# A target maximum atomic spin moment among crystals that contain silicon

We are looking among 11 crystals that contain silicon for one with a maximum atomic spin moment of 1.7 μB, give or take 0.2 μB. Each candidate is calculated separately with PBE+U in VASP 6.6.1.

Earlier calculations give the volume per atom of each candidate. The table below lists them.

| candidate | volume per atom (Å³) |
|---|---|
| Eu2AlSi (C2/c) | 27.6 |
| Eu3Pd20Si6 (Fm-3m) | 16.6 |
| CaFe2Si4O12 (C2) | 11.7 |
| Mn4SiSnO8 (I-4m2) | 11.9 |
| EuCoRh8Si2 (I4_1/amd) | 15.2 |
| Gd3Ni4Si4 (Immm) | 16.4 |
| Sr2VSi2O8 (P4bm) | 14.1 |
| Co2SiO5 (Cmc2_1) | 11.4 |
| SrNi3Si4O12 (C2) | 11.4 |
| MnTl2SiO5 (P4/nmm) | 14.6 |
| NiCuSi2O6 (C2/c) | 11.1 |

In earlier results for crystals that contain silicon, the maximum atomic spin moment was mostly larger where the volume per atom was larger. This tells us which candidate to try next.

For Eu3Pd20Si6, the first candidate, the maximum atomic spin moment is 6.7 μB. Too high, which points to a smaller volume per atom. Co2SiO5, at 11.4 Å³, gives 2.9 μB. Since that is too high, we choose NiCuSi2O6, with a smaller volume per atom of 11.1 Å³, and obtain 1.8 μB. The search stops with this crystal, since it is the one we were looking for.